**Pressure as a control on the mean nearest-neighbour distance of Li4ZnCd3As4 (P-43m)**

We want the mean nearest-neighbour distance of Li4ZnCd3As4 (P-43m) at 2.602 Å, within 0.004 Å. Calculations with WC in GPAW 26.7.0 tell us which pressure achieves this. The answer has to come from a fixed set of settings, because runs are possible only at 0, 2, 4 and 6 GPa.

The first run, at 0 GPa, gives 2.633 Å. The value so far is too high. Since pressure usually brings the atoms closer together, we move to 2 GPa, which gives 2.603 Å. This hits the target. The answer is 2 GPa, with 2.603 Å.